Among 11 crystals that contain tantalum, one with a density of states near the Fermi level of 0.25 states/eV per atom ± 0.02 states/eV per atom is to be found. HSE06 calculations in the unnamed plane-wave code are made for one candidate at a time. Values of volume per atom, known for each candidate from previous calculations, are summarised in the following table.

| candidate | volume per atom (Å³) |
|---|---|
| TaNb2Mo3 (P4/mmm) | 16.46 |
| Ta6CN2 (P-31m) | 13.36 |
| Ti2TaMo3 (P4/mmm) | 15.87 |
| Ba2HfTaO6 (Fm-3m) | 14.06 |
| Ta6RhIr (Pm-3) | 16.91 |
| TaPd (R-3m) | 16.34 |
| Ta2CuRu (Cmmm) | 15.31 |
| Ti2TaC3 (Immm) | 10.34 |
| TaPt5 (C2/m) | 15.39 |
| TaWMo4 (Cmmm) | 15.84 |
| TiTa2N (P4/nmm) | 14.09 |

Among crystals that contain tantalum, a larger volume per atom has mostly been found together with a higher density of states near the Fermi level in earlier results. The choice of the next candidate was guided by this.

For Ti2TaC3, the first candidate, a density of states near the Fermi level of 0.20 states/eV per atom is calculated. Since the value is too low, a larger volume per atom is looked for. Ta6CN2 (13.36 Å³) is chosen and gives 0.26 states/eV per atom. The search is complete at this point. The crystal sought is this one, found after two runs.